## Selecting one of the copper-doped crystals by substitution energy

Using UPET 0.3.1 with PET-OMat-S, the substitution energy is calculated for candidates from 13 copper-doped crystals, one at a time, until one reaches -1.012 eV within 0.100 eV.

The distance to the site's neighbours of each candidate is known from earlier calculations and is listed below.

| candidate | crystal structure | defect | mean distance to neighbours (Å) |
|---|---|---|---|
| CoRh | R-3m | Cu-doped, cell of 32 atoms | 2.655 |
| Mg3Zn2CdO6 | P31m | Cu-doped, cell of 36 atoms | 1.991 |
| MnGaNi | P6_3/mmc | Cu-doped, cell of 36 atoms | 2.690 |
| MgZnCdO3 | P2_1/m | Cu-doped, cell of 24 atoms | 2.255 |
| ZnCdSiGeO6 | R3 | Cu-doped, cell of 40 atoms | 2.344 |
| CoNiB2 | C2/m | Cu-doped, cell of 24 atoms | 2.198 |
| CsCo2As2 | I4/mmm | Cu-doped, cell of 25 atoms | 2.414 |
| Li4TiNb3 | R-3m | Cu-doped, −1% biaxial strain in the (111) plane, cell of 32 atoms | 2.707 |
| AlCo2Ni | I4/mmm | Cu-doped, cell of 32 atoms | 2.540 |
| K2PtC2 | P-3m1 | Cu-doped, cell of 30 atoms | 1.890 |
| ZnIn2S4 | spinel | Cu-doped, cell of 28 atoms | 2.368 |
| Zn3CdO4 | P3m1 | Cu-doped, cell of 32 atoms | 2.029 |
| Co2NiRuSi8 | P4/mmm | Cu-doped, cell of 24 atoms | 2.421 |

Earlier results for copper-doped crystals show that those with a larger distance to the site's neighbours mostly have a lower substitution energy, and this guides the choice of candidates. Starting with Cu-doped CsCo2As2 gives a substitution energy of 0.929 eV. This is too high, so a crystal with a larger distance to the site's neighbours comes next: Cu-doped Li4TiNb3, whose distance to the site's neighbours is 2.707 Å. It gives -1.058 eV. This is the crystal that was sought, and the search ends here.